Search for the biaxial strain in the (110) plane that gives MnNi (CsCl type) the wanted volume per atom

For MnNi (CsCl type), the biaxial strain in the (110) plane was sought at which the calculated volume per atom equals 12.193 Å³ within 0.030 Å³. All runs used PET-OMat-S in UPET. At -1.2, 0, +1.2 and +2.4 %, and at no other setting, runs could be performed.

Starting at +1.2 %, the calculation yields 12.530 Å³. Given that stretching a crystal usually gives it more volume, and that the value so far is too high, the next setting is 0 %. It gives 12.353 Å³.

A linear estimate from the last two points puts the target near -1.1 %, so the next run is at -1.2 %, the closest available setting. It yields 12.179 Å³. This lies within the tolerance, so the search ends here.